Crystals that contain bismuth selected by formation energy

Which of 15 crystals that contain bismuth has a formation energy of -2.271 eV/atom, to within 0.100 eV/atom? The formation energy is obtained candidate by candidate from PBE calculations in the unnamed code. The mean nearest-neighbour distance of every candidate is known from earlier calculations and is given in the following table.

```
candidate           mean nearest-neighbour distance (Å)
GaIn2BiSb2 (Cm)                                  2.7783
Ta2NbBiO10 (Pm)                                  1.9289
Cs3Ag3Bi2 (P-6m2)                                3.3247
LaSc2BiO6 (P-3m1)                                2.1427
GaIn4Bi5 (R3m)                                   2.9140
Na6BiSb (P-6m2)                                  3.1577
Sn3Bi2 (P-3m1)                                   3.2193
La2FeBiO6 (R-3)                                  2.1557
LaAl2BiO6 (R32)                                  2.0283
K3Ag3Bi2 (P-6m2)                                 3.1193
BaPd2BiSb (Pmm2)                                 2.9270
GaIn4Bi5 (I-4m2)                                 2.9223
PbBi2Te4 (I-4m2)                                 3.1444
GeSnBi2Sb2Se8 (P2)                               2.7471
Cd2Bi (P-6m2)                                    3.1543
```

Earlier results for crystals that contain bismuth show that those with a larger mean nearest-neighbour distance mostly have a higher formation energy. This trend guides the choice of candidates.

GaIn4Bi5 (I-4m2) is taken first and gives 0.016 eV/atom. Since the result is too high, Ta2NbBiO10 is chosen next for its smaller mean nearest-neighbour distance (1.9289 Å). Its calculation yields -2.207 eV/atom. This crystal is therefore the one sought, and the search ends.